**TiN (rock salt): strain along [111] under uniaxial stress required for a target maximum zone-centre phonon frequency without LO shift**

For TiN (rock salt), the strain along [111] under uniaxial stress giving a maximum zone-centre phonon frequency without LO shift of 537.4 cm⁻¹ within 0.5 cm⁻¹ is sought by calculation (PBEsol, Quantum ESPRESSO). Available settings for the runs: 0, +0.8, +1.6 and +2.4 %. No other values can be run.

Run 1, at +0.8 %, gives 533.9 cm⁻¹. Too low. One run does not show which way to go, so a second run at +2.4 %: 526.6 cm⁻¹. A linear estimate gives about +0.03 %. Run at 0 %, nearest possible: 537.2 cm⁻¹. That meets the target 537.4 cm⁻¹ within tolerance. Search stopped after three runs.